Setting the band gap of CdPb4Te5 (C2/m) by pressure

Target: a band gap of 0.75 eV for CdPb4Te5 (C2/m), to within 0.02 eV, by varying the pressure. Calculations were done with HSE06 in VASP. Calculations can only be run at the following settings: 0, 1.5, 3, 4.5 and 6 GPa.

We started at 3 GPa, which gives 0.58 eV. That is too low, and one run does not show which way to go, so we tried 1.5 GPa next, which gives 0.66 eV. Linearly, the target should lie near -0.2 GPa. The closest setting available is 0 GPa, and it gives 0.74 eV. This is close enough to 0.75 eV, and the search ends after three runs.